# Picking out a crystal with the right minimum direct gap from crystals that contain sulfur

Which of these 14 crystals that contain sulfur has a minimum direct gap of 1.1 eV, to within 0.1 eV? To find out, we calculate the minimum direct gap for one candidate at a time, using PBEsol in GPAW. The crystal structures used here were relaxed beforehand with a different method, PBE.

Before we start, it helps to look at the known mean atomic mass of each candidate, listed below.

| candidate | mean atomic mass (u) |
|---|---|
| HfS2 (Fd-3m) | 81 |
| Ge4Te2SeS (P2/m) | 82 |
| Be2CdHgS4 (P3m1) | 57 |
| ZnPb2SeS2 (P3m1) | 104 |
| MgBeS4 (P2_1/c) | 27 |
| SnSeS (I2_12_12_1) | 77 |
| Al2CdS4 (spinel) | 42 |
| PtS2 (Fd-3m) | 86 |
| Pb2SeS (R3m) | 131 |
| AlCuS2 (I-42d) | 39 |
| ZrSn3S8 (R-3m) | 59 |
| Pb6Se5S (P2/m) | 139 |
| Ca2SeSO6 (Pmn2_1) | 29 |
| Cd2SeS (P3m1) | 84 |

When we choose among the candidates, a pattern from earlier results helps. In crystals that contain sulfur, those with a higher mean atomic mass mostly have a smaller minimum direct gap. The first candidate is Ge4Te2SeS. Its minimum direct gap comes out as 0.2 eV. Since the value is too low, a crystal with a lower mean atomic mass is chosen next. This is Be2CdHgS4, with 57 u, and it gives 1.0 eV. We can stop here: this crystal meets the target of 1.1 eV.